Calculations with r2SCAN in GPAW 26.7.0 were used to find the pressure at which the minimum direct gap of Mg2Sn (antifluorite) is 2.7 eV, within 0.1 eV. The setting can only take the values 0, 2, 4, 6 and 8 GPa.

The initial calculation at 0 GPa gives 2.0 eV. Result of the first run is too low, and it was taken at the outermost setting. The search therefore continues on the only side left, with 2 GPa, giving 2.2 eV. Not far enough yet, so further along at 6 GPa. Result: 2.5 eV. Fitting a line through the last two results puts the target near 8.7 GPa. I ran the nearest setting, 8 GPa: 2.7 eV. This meets the target within the tolerance. Total: four runs.